In this example, the question is at which pressure the lattice parameter b of Ga2B3As2N3 (Cm) reaches 3.1568 Å, within 0.0020 Å. To answer it, we run calculations with PBEsol in CP2K. Keep in mind that runs can only be done at the following settings: 0, 2, 4 and 6 GPa.

The first calculation, at 2 GPa, gives 3.1850 Å. So far the value is too high. Since pressure usually shortens the lattice parameters, the next setting should lie on the side this points to, so we try 6 GPa. It gives 3.1570 Å. Here the result matches the target of 3.1568 Å within the tolerance, and the search ends.